At which share of In replaced by Al does the mean nearest-neighbour distance of GaIn3Te3Se (Immm) reach 2.937 Å, within 0.007 Å? Calculations with WC in SIESTA answer this. Keep in mind that the crystal can be computed at 0, 33.3, 66.7 and 100 % only.

At 66.7 %, the first calculation gives 2.842 Å. The value is below the target. With only one run, the direction is not yet known, so we try 0 % as well and obtain 2.937 Å. The search is therefore complete after two runs, with the result within the tolerance.